Which of 11 crystals of space group P4/mmm that contain platinum has an elastic constant C13 of 135.62 GPa, within 3.00 GPa? We calculate the elastic constant C13 with PBEsol in Quantum ESPRESSO 7.5, one candidate at a time. We start from the formation energy of each candidate, which earlier calculations have already provided:

| candidate | formation energy (eV/atom) |
|---|---|
| Al2PtRh | -1.0029 |
| TiAl2Pt | -0.7090 |
| Al4Co2NiPt | -0.6827 |
| PtWMo2 | -0.0828 |
| K2PtCl4 | -1.3890 |
| FeNiPt2 | -0.2014 |
| PdPt | -0.0281 |
| ZnPt | -0.5655 |
| VPt | -0.5832 |
| ZnNiPt2 | -0.3049 |
| AlCuPt2 | -0.7080 |

We can narrow the search with a trend seen in earlier results for crystals of space group P4/mmm that contain platinum: those with a higher formation energy mostly also have a higher elastic constant C13.

The first candidate is FeNiPt2, with an elastic constant C13 of 189.75 GPa.

The value lies above the target. We therefore choose a crystal with a lower formation energy, namely ZnPt (-0.5655 eV/atom), which gives 175.67 GPa.

Too high. The next choice is TiAl2Pt, with a lower formation energy of -0.7090 eV/atom, and it yields 135.44 GPa.

This crystal is the one we were looking for, so the search ends after three runs.